Finding the share of Ge replaced by C at which Ge (diamond) reaches a chosen bulk modulus

Calculations with PBEsol in the unnamed plane-wave code are used to find out which share of Ge replaced by C brings the bulk modulus of Ge (diamond) to 331.45 GPa, to within 20.00 GPa. It should be kept in mind that runs are possible only at 0, 25, 50, 87.5 and 100 %.

The search starts at 100 %, where the result is 450.25 GPa. Since the first result was too high and it came from the setting at the very end of the range, the search had to move in the only direction left. This led to 87.5 %, which gave 334.99 GPa. This meets the target of 331.45 GPa within the tolerance, and the search ends.